Tuning the volume per atom of NiIrGe2 (Pmn2_1) by biaxial strain in the (001) plane

Calculations with PBEsol in GPAW 26.7.0 were used to locate the biaxial strain in the (001) plane at which the volume per atom of NiIrGe2 (Pmn2_1) came to 14.19 Å³, within 0.02 Å³. Only the settings -2, -1, 0, +1 and +2 % were available for the calculations.

At 0 %, the initial run resulted in 14.41 Å³. The result was too high, so the next setting was taken on the side indicated by the relation that stretching a crystal usually gives it more volume. −2 % was then calculated, giving 14.19 Å³. This met the target of 14.19 Å³ within the tolerance, completing the search after two runs.